Target for this search: an ionisation energy of 2.834 eV, within 0.200 eV, among 12 films with (0001) faces. The candidates are calculated one by one with PBE in GPAW. All calculations start from geometries relaxed with PBEsol.

Earlier calculations provide the band gap for every candidate, as given in the following table.

| candidate | crystal structure | film | band gap (eV) |
|---|---|---|---|
| Na3Bi(0001) | P6_3/mmc | 9.6 Å | 0.2 |
| Ba9GaIn2N9(0001) | – | 8 Å, In at the surface | 0.6 |
| Ga2O3(0001) | R-3c | 11.2 Å | 2.8 |
| Mg2Pt3O8(0001) | R-3m | 14.5 Å | 1.4 |
| Sb(0001) | R-3m | 3.7 Å | 1.0 |
| GeO2(0001) | P3_221 | 7.6 Å | 2.8 |
| Li2MnO2(0001) | P-3m1 | 15.7 Å | 0.2 |
| SnO2(0001) | P3_221 | 10.4 Å | 1.8 |
| Si15As2N18(0001) | – | 7 Å, As at the surface | 1.2 |
| Si(0001) | P6_3/mmc | 15.8 Å, H-capped | 0.7 |
| SiO2(0001) | – | 7 Å, O at the surface | 3.8 |
| Si15Sb2N18(0001) | – | 7 Å, Sb at the surface | 1.5 |

Previous results for films with (0001) faces point to a common tendency, namely that a larger band gap mostly accompanies a higher ionisation energy. This informs the choice.

1. The first calculation, for SnO2(0001), yielded 7.296 eV.
2. Too high. Following the rule of thumb, Na3Bi(0001) was chosen next for its smaller band gap of 0.2 eV, and it gave 2.832 eV.

The result matches the target of 2.834 eV, so this is the crystal that was looked for. The search took two runs.